We look for the thickness of a film with (10-10) faces that brings the band gap of MgSe (wurtzite) to 2.51 eV, with a tolerance of 0.01 eV. The calculations use PBEsol as implemented in GPAW 26.7.0. The choice is restricted to the settings 7.3, 11, 14.6 and 18.3 Å, since runs are possible at these values only.

The search begins at 11 Å, with a result of 2.60 eV. The result lies above the target. To learn which way to go, we add a run at 14.6 Å, which gives 2.55 eV. Going the right way, but not yet far enough, we take the next run at 18.3 Å and obtain 2.51 eV. This is close enough to the target of 2.51 eV, within the tolerance, and the search ends after three runs.